The task is to find which of 13 crystals that contain nitrogen has an effective hole mass of 0.99 mₑ, within 0.03 mₑ. The effective hole mass is calculated for one candidate at a time with PBE+D3(BJ) in CP2K 2026.2.

Values of minimum direct gap for each candidate, from earlier calculations, are listed below.

| candidate | minimum direct gap (eV) |
|---|---|
| InAlN2 (P-4m2) | 1.134 |
| GaAl3N4 (P-43m) | 3.473 |
| GaN (wurtzite) | 1.745 |
| GaAlN2 (R3m) | 2.652 |
| ZnPbNCl (P3m1) | 1.764 |
| Ga2InN3 (I-4m2) | 0.575 |
| SrCa3Zn2N4 (Amm2) | 0.850 |
| AlGa2N3 (P6_3mc) | 2.417 |
| AlB5As3N3 (C2) | 1.545 |
| Ga2InB2N5 (I-4m2) | 1.563 |
| B4PN3 (Pmm2) | 1.434 |
| AlB5P3N3 (C2) | 1.857 |
| InB5Sb3N3 (C2) | 0.613 |

Earlier results show that effective hole masses of crystals that contain nitrogen mostly rise with their minimum direct gaps. The choice of candidates follows this.

The search starts with SrCa3Zn2N4, which gives 0.77 mₑ. The result falls short of the target. The next candidate has a larger minimum direct gap: Ga2InB2N5 (1.563 eV), which gives 0.46 mₑ. Ga2InB2N5 moved the result away from the target. The minimum direct gap is evidently an incomplete guide, and the search continues. Since the value is below the target, GaAl3N4 is chosen next for its larger minimum direct gap of 3.473 eV. It yields 1.01 mₑ. With this result the target of 0.99 mₑ is met. This is the crystal sought.